The goal is the strain along [0001] under uniaxial stress that brings the volume per atom of GaN (wurtzite) to 11.544 Å³, within 0.010 Å³. We calculate with PBE in Quantum ESPRESSO 7.5. A run is possible at -3, -2, -1 and 0 %, and at no setting in between or beyond.

A first run at -2 % returns 11.616 Å³. The value so far is too high. Since stretching a crystal usually gives it more volume, the search moves to -3 %, which gives 11.549 Å³. The search stops at -3 %, where the value of 11.549 Å³ meets the target of 11.544 Å³.